This entry records the search for the biaxial strain in the (10-10) plane at which the density of TiVO3 (R3c) reaches 4.62 g/cm³, within 0.01 g/cm³. Each run is a PET-OMat-S+D3(BJ) calculation performed in UPET 0.3.1. Calculations are available only at the following settings: -2, -1, 0, +1 and +2 %.

The search begins at 0 %, where the result is 4.57 g/cm³. So far the result is too low. It is known that stretching a crystal usually lowers its density. The search therefore moves to -1 %, which yields 4.62 g/cm³. With this result inside the tolerance, the search is complete after two runs.